Selecting among crystals of space group Cm by transverse speed of sound

A transverse speed of sound of 1.682 km/s, to within 0.200 km/s, is sought among 9 crystals of space group Cm. Each candidate in turn is calculated with PBEsol in VASP.

For each candidate, the mean nearest-neighbour distance is already known from previous calculations and is tabulated below.

| candidate | mean nearest-neighbour distance (Å) |
|---|---|
| Cd4Se3S | 2.58 |
| CaMg2CdO4 | 2.03 |
| B2PN | 1.67 |
| Be6TeS5 | 2.12 |
| Al2GaPN2 | 1.98 |
| Al3Ga2As3P2 | 2.39 |
| AlGaB2N4 | 1.67 |
| Al4As2PN | 2.17 |
| Ba2CuAgO3 | 2.05 |

Previous work on crystals of space group Cm shows that a larger mean nearest-neighbour distance usually goes with a lower transverse speed of sound. Within crystals of space group Cm, this serves as a guide when choosing which candidate to calculate. The search starts with Al4As2PN, which gives 3.484 km/s. This is too high, so the next candidate has a larger mean nearest-neighbour distance: Al3Ga2As3P2, with 2.39 Å. It gives 3.363 km/s. The result is above the target, which points to a crystal with a larger mean nearest-neighbour distance. Cd4Se3S, whose mean nearest-neighbour distance is 2.58 Å, gives 1.669 km/s. This crystal matches the target within the tolerance and is the one sought.